# Locating the strain along [0001] under uniaxial stress at which PtSn3SeS7 (R3m) reaches a target volume per atom

The question is which strain along [0001] under uniaxial stress brings the volume per atom of PtSn3SeS7 (R3m) to 22.938 Å³, within 0.008 Å³. Calculations with PET-OMAD-S in UPET 0.3.1 answer it. Runs are available only at -0.5, 0, +0.5 and +1 %.

The search begins at 0 %, with a result of 22.836 Å³. The result so far is too low, and stretching a crystal usually gives it more volume. This points to +0.5 %, which gives 22.886 Å³. By a linear estimate the target lies at about +1.02 %. The next run is at the nearest available setting, +1 %: 22.940 Å³. This is within tolerance. The search ends.